### Finding the biaxial strain in the (10-10) plane that gives Zr2Nb4C3N3 (P3m1) a chosen in-plane stress

Task: find the biaxial strain in the (10-10) plane that brings the in-plane stress of Zr2Nb4C3N3 (P3m1) to -7.892 GPa. The result may deviate by 1.000 GPa. We compute with PBE in VASP 6.6.1. The search is limited to the settings -2.4, -1.2, +1.2 and +2.4 %.

We start at +2.4 %. The result is 12.641 GPa.
The value so far is too high. We know that more stretching needs more tensile stress. The next setting is therefore +1.2 %. It gives 6.693 GPa.
From the last two runs, a straight line gives about -1.7 %. We take -1.2 %, the nearest setting. It returns -7.465 GPa.
This is close enough. The search is complete after three runs.